Among 12 crystals that contain sodium, one with a maximum zone-centre phonon frequency without LO shift of 621.4 cm⁻¹, within 20.0 cm⁻¹, was sought. The maximum zone-centre phonon frequency without LO shift was calculated for one candidate at a time with VASP 6.6.1 at the PBE level.

For each candidate, the volume per atom was determined in earlier calculations. These values are listed in the following table.

```
candidate          volume per atom (Å³)
NaLiTa2O4 (P-3m1)                10.452
NaGdO2 (I4_1/amd)                14.541
Na3CaYSe4 (P-43m)                31.356
K2NaFeF6 (Fm-3m)                 15.149
NaS (P-62m)                      22.860
NaBiTe2 (P4/mmm)                 32.401
Na2ZnO2 (Ibam)                   13.809
Na3I2Br (P-3m1)                  32.105
KNaGeF6 (F-43m)                  15.820
NaBiO2 (R-3m)                    15.588
NaLiNb2S6 (R3)                   20.975
NaSbF4 (R-3m)                    14.863
```

In earlier results for crystals that contain sodium, candidates with a larger volume per atom mostly showed a lower maximum zone-centre phonon frequency without LO shift. The search is directed accordingly.

A first calculation for NaBiO2 gave 394.4 cm⁻¹.

A result below the target was obtained, so NaLiTa2O4 was selected, having a smaller volume per atom of 10.452 Å³. The calculation gave 651.2 cm⁻¹.

The value exceeds the target. Accordingly, Na2ZnO2, whose volume per atom is larger at 13.809 Å³, was calculated next and yielded 486.4 cm⁻¹.

The search was stopped after three runs. As follows from the results collected and the rule applied, the wanted crystal should have a volume per atom between 10.452 Å³ and 13.809 Å³. No candidate in this interval remains to be tried. Of the values obtained, 651.2 cm⁻¹ for NaLiTa2O4 came closest to 621.4 cm⁻¹.